## Finding the biaxial strain in the (11-20) plane that gives MgAl2C2 (P-3m1) a chosen strain normal to the plane

At which biaxial strain in the (11-20) plane does the strain normal to the plane of MgAl2C2 (P-3m1) reach -0.31 %, within 0.07 %? Calculations with PBEsol in VASP 6.6.1 answer this. Only the settings -1.6, -0.8, +0.8 and +1.6 % are available for runs.

The search starts at -0.8 %, with a result of 0.34 %. Here the value is too high, and a crystal that is stretched in a plane usually gets thinner across it. This points to +0.8 % as the next setting, which yields -0.32 %. The target, -0.31 %, is reached within the tolerance, so the search ends.